Selection of a crystal with a target volume per atom from crystals of four elements

Calculations with PBE+U in VASP 6.6.1 are used to identify which of 16 crystals of four elements has a volume per atom of 11.10 Å³, within 0.30 Å³. The candidates are treated one at a time.

The known mean atomic masses of the candidates are listed in the table below.

```
candidate,structure,mean atomic mass (u)
Ni2AgAuF7,Imma,50.5
BaLa2MnO5,I4/mcm,61.1
LiNiAsO4,Pnma,29.2
K3CrGe2O7,C2/c,32.8
SrCrCo4O7,Cmc2_1,37.5
Mg2V2CrO8,Cmce,25.4
Ba2La2Mn4O11,Cmmm,49.9
CrTlPbF6,P-31c,64.2
Rb4MnCo3F12,Cmmm,40.1
La3CoSnO8,Cmcm,55.6
V8Mn3NiO16,Cm,31.7
Sr2CrB2O7,P-42_1m,30.1
SrNdNiO4,Cmcm,50.6
Na4Eu2SnAs4,Cc,74.0
CrCdAgF6,P-31c,42.9
LiMnAsO5,P-1,27.1
```

The choice is guided by earlier results for crystals of four elements, in which those with a higher mean atomic mass mostly also have a larger volume per atom.

Starting with V8Mn3NiO16, the calculation gives a volume per atom of 11.56 Å³.

As the value exceeds the target, the next candidate is chosen with a lower mean atomic mass. This is Sr2CrB2O7 (30.1 u), which yields 12.07 Å³.

Contrary to expectation from the rule of thumb, the result for Sr2CrB2O7 moved away from the target. The mean atomic mass is thus only a partial guide, and the search goes on. Since the value is too high, a candidate with a lower mean atomic mass follows, namely LiMnAsO5 with 27.1 u. The calculation gives 10.92 Å³.

The search is complete, since this crystal meets the target, 11.10 Å³.